## Search over biaxial strain in the (001) plane for a target band gap in AlGaCu2O4 (C2/m)

Using PBE in VASP 6.6.1, the biaxial strain in the (001) plane is varied until the band gap of AlGaCu2O4 (C2/m) lies within 0.01 eV of 1.36 eV. Runs are possible at -1.5, -1, -0.5 and 0 % only, so the answer has to be one of these settings.

Starting at 0 %, the calculation gives 1.28 eV. With the first setting already at the limit of the range and its result too low, every remaining candidate lies on one side. Next in line is −0.5 %, with a result of 1.32 eV. From a linear estimate through the last two runs, the target lies near −1.00 %, so the next run is at −1 %, the closest setting available. It gives 1.36 eV. This is within the tolerance, and the search ends after three runs.

In the table below, the runs described so far are listed in the order in which they were carried out.

| strain (%) | band gap (eV) |
|---|---|
| 0 | 1.28 |
| −0.5 | 1.32 |
| −1 | 1.36 |